A target density among crystals of space group P6/mmm

This search asks which of 11 crystals of space group P6/mmm has a density of 8.314 g/cm³, within 0.300 g/cm³. We calculate the density with PBE in the unnamed plane-wave code, one candidate at a time. The table below lists the mean atomic mass of each candidate, which is already known.

| candidate | mean atomic mass (u) |
|---|---|
| Ca2Al2O | 30 |
| GaS3 | 41 |
| Na2Be | 18 |
| ScSi2 | 34 |
| In4Ru | 112 |
| Cr2W | 96 |
| Ga3H5 | 27 |
| Cu2Ru | 76 |
| Sn2As2Se | 93 |
| Nb2SiB2 | 47 |
| ZrPbO4 | 60 |

Among crystals of space group P6/mmm, a higher mean atomic mass mostly goes with a higher density, according to earlier results. The search uses this to pick candidates.

The search begins with Nb2SiB2, which gives 5.376 g/cm³. Too low, so we choose Cu2Ru, whose mean atomic mass is higher at 76 u. Its result is 9.868 g/cm³. A straight line through the last two results puts the target at a mean atomic mass of about 66 u. Among the remaining candidates, ZrPbO4 comes nearest (60 u), and it gives 8.289 g/cm³. The result falls within the tolerance of the target, so this crystal is the one sought, found after three runs.